**Share of Se replaced by S required for a given band gap of As2Se3 (single layer)**

Calculations with WC in Quantum ESPRESSO 7.5 are used to find the share of Se replaced by S that brings the band gap of As2Se3 (single layer) to 2.122 eV within 0.030 eV. The calculations were performed on structures that had been relaxed beforehand with PBE. Only the following settings can be evaluated: 0, 33.3, 50, 83.3 and 100 %.

The search begins at 50 %, which gives 1.947 eV. The value is too low, and one run alone does not indicate the direction of change. A second run at 0 % gives 1.736 eV.

The result moved away from the target, so the direction is reversed. At 83.3 %, the value is 2.136 eV. This satisfies the tolerance, and the search is concluded. If interpolated between the runs, exactly 2.122 eV would correspond to approximately 80.8 %.